On finding a specified substitution energy among aluminium-doped crystals

The target is a substitution energy of 0.9 eV, with a tolerance of 0.1 eV, and the candidates are 12 aluminium-doped crystals. Their substitution energy is calculated individually with SevenNet-0 in SevenNet 0.13.0.

The following table lists the candidates together with their change in volume per atom, taken from earlier calculations.

```
candidate  crystal structure                                                                 defect  change in volume (%)
HfCoNiSi2               C2/m                                             Al-doped, cell of 30 atoms                   0.6
CdHgTeSe                P3m1                                             Al-doped, cell of 36 atoms                  −0.9
Mg2SiO4               spinel                                             Al-doped, cell of 28 atoms                   1.9
Si2GeO6                   C2                                             Al-doped, cell of 36 atoms                   1.8
ZnBe4Pd                F-43m                                             Al-doped, cell of 24 atoms                   0.5
CoSi                   P2_13                                             Al-doped, cell of 32 atoms                   0.6
SnO2                P4_2/mnm                                             Al-doped, cell of 24 atoms                  −2.9
Si3Ge3N8                Imm2                                             Al-doped, cell of 28 atoms                   0.2
InCuSiSe4                I-4                                             Al-doped, cell of 35 atoms                  −0.2
Ni2Ge               P6_3/mmc                                             Al-doped, cell of 36 atoms                  −0.3
SiC5                    P3m1  Al-doped, +0.75% biaxial strain in the (0001) plane, cell of 54 atoms                   0.9
Sc2GeTe4               I-4m2                                             Al-doped, cell of 35 atoms                  −0.6
```

Within aluminium-doped crystals, those with a larger change in volume per atom have in earlier results mostly shown a higher substitution energy. The next candidate is chosen with this in mind.

Al-doped ZnBe4Pd is calculated first and gives −0.1 eV.

The result falls short of the target. The next candidate is therefore Al-doped Si2GeO6, whose change in volume per atom is larger at 1.8 %. Its result is 1.8 eV.

A straight line through the two latest results reaches the target at a change in volume per atom near 1.2 %. With 0.9 %, Al-doped SiC5 is the nearest remaining candidate and gives 1.2 eV.

The value lies above the target. Choosing a smaller change in volume per atom, the next candidate is Al-doped HfCoNiSi2 at 0.6 %, giving 0.9 eV.

With this result the search among the crystals is complete, after four runs.